Calculations with PET-OMat-S in UPET 0.3.1 are used to search 17 crystals that contain hafnium. The target is a Young's modulus of 295.73 GPa, with a tolerance of 9.00 GPa. One candidate is calculated at a time.

Each candidate's mean nearest-neighbour distance is available from earlier calculations. These values appear in the table that follows.

```
candidate    structure  mean nearest-neighbour distance (Å)
ZrHfMo2N4           C2                               2.1800
HfAs         rock salt                               2.7097
YHfNbAl           Pmm2                               3.0121
ZrHf2VO8          Cmmm                               2.0273
HfTiNbWN4         P2/m                               2.1881
HfPtSi2         Pmn2_1                               2.5909
Ba2HfMnO6       P4/mmm                               2.1835
HfVN2           P4/mmm                               2.1839
HfZn2Al         P4/mmm                               2.8494
Sr2HfMnO6         I4/m                               2.0908
HfTaSi2         P4/mmm                               2.6156
Hf4GaN3       P6_3/mmc                               2.3310
HfNiSi2         Pmn2_1                               2.4658
ZrHf2MoN4         P3m1                               2.2520
HfTiNb2Si4          Pm                               2.5209
Hf4Si4P2ICl       I4mm                               2.6792
HfAlCu2           P4mm                               2.6060
```

Among crystals that contain hafnium, a larger mean nearest-neighbour distance mostly goes with a lower Young's modulus. We use this to guide the search.

We begin with ZrHfMo2N4. The result is 357.62 GPa. Too high. We move to a larger mean nearest-neighbour distance and select HfNiSi2, with 2.4658 Å. There the value is 146.62 GPa. A linear estimate from the last two results points to a mean nearest-neighbour distance near 2.2638 Å. The closest candidate left is ZrHf2MoN4, with 2.2520 Å. Its value is 309.27 GPa. A straight line through the last two results puts the target at a mean nearest-neighbour distance of about 2.2698 Å. Of the remaining candidates, Hf4GaN3 comes nearest, at 2.3310 Å. It gives 293.38 GPa. This crystal meets the requirement, and the search ends.